### Dependence of the maximum zone-centre phonon frequency without LO shift of ZrO2 (fluorite) on the pressure

At which pressure does the maximum zone-centre phonon frequency without LO shift of ZrO2 (fluorite) come to 567 cm⁻¹, within 1 cm⁻¹? I answered this with calculations using PBE in SIESTA. Only 0, 2, 4 and 6 GPa can be used as settings.

Starting at 0 GPa, I obtain 556 cm⁻¹.

The value from the first run, taken at an end of the range, was too low. The settings left to try all lie on the same side of it. Of these, 4 GPa is next, with a result of 567 cm⁻¹. This is within the tolerance of the target, so I stopped the search here.